The change in volume per atom of lead-doped crystals: looking for a match

Which of 9 lead-doped crystals has a change in volume per atom of 3.43 %, within 0.10 %? The change in volume per atom is calculated with PBEsol in Quantum ESPRESSO, one candidate at a time. For each candidate, the distance to the site's neighbours is already known from previous calculations:

| candidate | crystal structure | defect | mean distance to neighbours (Å) |
|---|---|---|---|
| Na2TaO3 | C2/m | Pb-doped, cell of 36 atoms | 2.49 |
| SrF2 | I4/mmm | Pb-doped, −2.25% biaxial strain in the (001) plane, cell of 24 atoms | 2.51 |
| AlGaInN3 | P3m1 | Pb-doped, cell of 36 atoms | 2.30 |
| TiCoSb | half-Heusler | Pb-doped, cell of 24 atoms | 2.58 |
| ScInN2 | P4/mmm | Pb-doped, cell of 32 atoms | 2.44 |
| AlGa2In3P6 | Cm | Pb-doped, cell of 36 atoms | 2.68 |
| ZrTi3N4 | Pm-3m | Pb-doped, cell of 32 atoms | 2.21 |
| Sr2GaSbO6 | P4/mbm | Pb-doped, cell of 40 atoms | 2.14 |
| Ag | P6_3/mmc | Pb-doped, cell of 36 atoms | 2.94 |

In lead-doped crystals, as earlier calculations show, a larger distance to the site's neighbours mostly coincides with a smaller change in volume per atom. The search takes this tendency as its guide.

1. The first calculation, for Pb-doped Sr2GaSbO6, yields 4.88 %.
2. Too high, then. Moving to a larger distance to the site's neighbours leads to Pb-doped ScInN2 (2.44 Å), for which the calculation returns 2.56 %.
3. Linear estimation gives a distance to the site's neighbours of about 2.33 Å for the target. Among the candidates left, Pb-doped AlGaInN3 lies nearest at 2.30 Å, and its result is 3.43 %.

The result identifies this crystal as the one sought, which concludes the search.